At which pressure does K3Bi (Fm-3m) have a band gap of 0.47 eV? A deviation of up to 0.02 eV is accepted. The search uses PBEsol calculations run in VASP. Runs are possible only at the following settings: 0, 0.5, 1 and 1.5 GPa.

Run 1: 0 GPa. Result: 0.25 eV. The first run used a setting at one end of the range. Its result was too low. Only settings on one side now remain. The next run uses 1 GPa. It gives 0.46 eV. The condition is fulfilled. No further runs are needed.